The task is to find the biaxial strain in the (10-10) plane that gives IrRu6 (P-3m1) a volume per atom of 14.131 Å³, to within 0.008 Å³. The runs use SevenNet-0 in SevenNet 0.13.0. Calculations are available only at the following settings: -0.8, 0, +0.8 and +1.6 %.

We start at 0 % and obtain 14.081 Å³. The value so far is too low. Since stretching a crystal usually gives it more volume, the next run moves to +0.8 %, which gives 14.110 Å³. Drawing a straight line through the last two results puts the target near +1.38 %. At the nearest setting, +1.6 %, the result is 14.150 Å³. No available setting reaches the tolerance. The results for +0.8 % and +1.6 %, which are neighbours, lie on either side of the target of 14.131 Å³. Choosing the closer one gives +1.6 % with 14.150 Å³. On a straight line between them the target lies at about +1.22 %.

For reference, the runs are repeated below in the sequence in which they were performed.

```
strain (%)	volume per atom (Å³)
0	14.081
0.8	14.110
1.6	14.150
```